We sought the share of Se replaced by Te at which BaSe (rock salt) had a bulk modulus of 29.8 GPa, within 0.5 GPa, and answered the question with PET-OMAD-S in UPET 0.3.1. Calculations could be performed at 0, 25, 50, 75 and 100 %, and at these settings alone.

The first run, at 25 %, gave 35.8 GPa. As the result lay above the target and the direction was not yet known, a second run was made at 75 %. This gave 32.3 GPa.

The last step had gone the right way but not far enough, so the next run went further, to 100 %, and gave 30.1 GPa. It fell within the tolerance, so the search stopped at this point.